### Search among crystals of space group P4mm that contain ruthenium for a wanted density of states near the Fermi level

Using the unnamed code with r2SCAN, the density of states near the Fermi level was computed candidate by candidate to find which of 10 crystals of space group P4mm that contain ruthenium comes to 0.78 states/eV per atom within 0.01 states/eV per atom. Listed below is the mean nearest-neighbour distance for each candidate, as known from earlier calculations.

| candidate | mean nearest-neighbour distance (Å) |
|---|---|
| AlRhRuMo | 2.5915 |
| ZrTaNbRu3 | 2.7190 |
| TiTaNbRu3 | 2.6677 |
| Al3PtRhRu | 2.5660 |
| Ni2Ru2SiGe | 2.3613 |
| HfTaNbRu3 | 2.7233 |
| NiRuSi2 | 2.3280 |
| HfTi2RuN4 | 2.0812 |
| CuAgIrRu | 2.6332 |
| TaNbRu3W | 2.6730 |

Since, for crystals of space group P4mm that contain ruthenium, a larger mean nearest-neighbour distance has mostly been found together with a higher density of states near the Fermi level, this trend served as a guide for the choice.

The first candidate is HfTi2RuN4, with a calculated density of states near the Fermi level of 0.50 states/eV per atom.

Since the value is below the target, the next choice is Ni2Ru2SiGe, whose mean nearest-neighbour distance is larger at 2.3613 Å. The result is 0.50 states/eV per atom.

Since the value falls short, a candidate with a larger mean nearest-neighbour distance comes next. That is TiTaNbRu3 (2.6677 Å), which gives 0.73 states/eV per atom.

Below target. Next is ZrTaNbRu3, chosen for its larger mean nearest-neighbour distance (2.7190 Å), with the result 0.87 states/eV per atom.

Joining the last two results by a straight line gives an estimated mean nearest-neighbour distance of about 2.6860 Å, and TaNbRu3W, with 2.6730 Å, is the closest candidate left. Its result is 0.77 states/eV per atom.

This crystal is therefore the one sought, and the search ends here.